Finding the pressure that gives MgAlInO4 (R3m) a chosen band gap

The task: find the pressure at which MgAlInO4 (R3m) has a band gap of 2.97 eV, give or take 0.01 eV. Calculations with RPBE, run in SIESTA 5.4.2, will answer it. The structures used here were relaxed beforehand with a different method, PBEsol. In this tutorial, the only settings we can run are 0, 1.5, 3, 4.5 and 6 GPa.

Starting at 0 GPa, the result is 2.74 eV.

Because we started at an extreme setting and the result was too low, there is only one direction left to go. Next comes 3 GPa, which gives 2.86 eV.

Using a straight line through the two latest results, the estimate is about 5.8 GPa. The closest setting we can use is 6 GPa, and it yields 2.97 eV.

Here the result matches the target of 2.97 eV within the tolerance, and the search ends.